The question is which biaxial strain in the (001) plane brings the density of MnZn3 (P4/mmm) to 8.01 g/cm³, within 0.01 g/cm³. Runs with PBEsol in VASP are used to find it. Only the settings -0.8, 0, +0.8 and +1.6 % are accessible in the calculations.

The initial setting is 0 %. It gives 7.97 g/cm³. The last result was too low. The correction follows from the fact that stretching a crystal usually lowers its density. The next run was made at -0.8 %. This gave 8.04 g/cm³. The settings -0.8 % and 0 % are adjacent in the available range. The target, 8.01 g/cm³, falls between their results. Neither result is within the tolerance, so no setting meets the target. The nearest result comes from -0.8 % and is 8.04 g/cm³. Linear interpolation between the two places the target at about -0.46 %.